Finding a crystal with a set maximum zone-centre phonon frequency without LO shift among crystals that contain scandium

Task: among 11 crystals that contain scandium, find one with a maximum zone-centre phonon frequency without LO shift of 527.24 cm⁻¹ ± 20.00 cm⁻¹. Each candidate is calculated separately with optB88-vdW in SIESTA 5.4.2.

Already available for every candidate is its mean atomic mass:

| candidate | structure | mean atomic mass (u) |
|---|---|---|
| YScAlN3 | P3m1 | 34 |
| YSc2InN4 | I4/mmm | 44 |
| ScBiTeSe2 | R3m | 108 |
| ScRhSe | half-Heusler | 76 |
| ScSbTeSe2 | R3m | 90 |
| Sr2ScNbO6 | Fm-3m | 41 |
| Sc4GeTe7 | P-3m1 | 95 |
| LiScO2 | P6_3/mmc | 21 |
| ScInN2 | P4/mmm | 47 |
| ScInN2 | R-3m | 47 |
| ScRhS | half-Heusler | 60 |

Earlier results for crystals that contain scandium show that those with a higher mean atomic mass mostly have a lower maximum zone-centre phonon frequency without LO shift. This guides the choice of candidates.

1. First run: ScInN2 (P4/mmm), giving 495.81 cm⁻¹.
2. The result is below the target. We move to a lower mean atomic mass and take Sr2ScNbO6 (41 u), which gives 840.07 cm⁻¹.
3. The result is above the target. We move to a higher mean atomic mass and take YSc2InN4 (44 u), which gives 536.50 cm⁻¹.

That is the crystal sought. Search complete after three runs.